Tuning the in-plane stress of ZrGeO4 (I4_1/a) by biaxial strain in the (100) plane

For ZrGeO4 (I4_1/a), the biaxial strain in the (100) plane is sought at which the in-plane stress equals 5.7 GPa within a tolerance of 0.6 GPa. The calculations use PBEsol in the unnamed code. At settings other than -1.6, -0.8, +0.8 and +1.6 %, no runs could be done.

At −1.6 %, the first calculation yields −6.3 GPa. The current result is too low, and more stretching needs more tensile stress. This fixes the side on which the next setting is chosen. At −0.8 % the calculation gives −3.1 GPa.

A linear estimate from the last two results places the target near +1.40 %. The run is made at +1.6 %, the closest available setting, and yields 5.5 GPa. This result is close enough to the target of 5.7 GPa, so the search stops here, after three runs in total.